### Tuning the c-axis phonon-limited resistivity at 300 K of Ti2InC (P6_3/mmc) by pressure

Which pressure gives Ti2InC (P6_3/mmc) a c-axis phonon-limited resistivity at 300 K of 32.08 μΩ cm, within 0.40 μΩ cm? Runs with PBEsol in the unnamed plane-wave code are used to find it. Runs are available only at 0, 2.5, 5, 7.5 and 10 GPa.

Starting at 0 GPa, the calculation gives 40.06 μΩ cm. The starting setting was the most extreme one available. Its value exceeded the target. Settings on the far side do not exist, so the search moved the other way. With 2.5 GPa, the value is 37.81 μΩ cm. A straight line through the last two results meets the target near 8.9 GPa. The run at 10 GPa gives 32.29 μΩ cm. The search finished after three runs. The last result is within the tolerance.